Calculations with MACE-MPA-0 in MACE 0.3.16 are used to find the pressure at which Ca2FeMoBi4 (P-4m2) attains a lattice parameter c of 10.58 Å, to within 0.02 Å. Runs can be carried out at 0, 1.5, 3, 4.5 and 6 GPa, and at no other setting.

The search begins at 0 GPa, where the result is 10.73 Å. The value obtained so far is too high. Since pressure usually shortens the lattice parameters, the next run uses 1.5 GPa, which gives 10.59 Å. This is within the tolerance, and the search ends after two runs.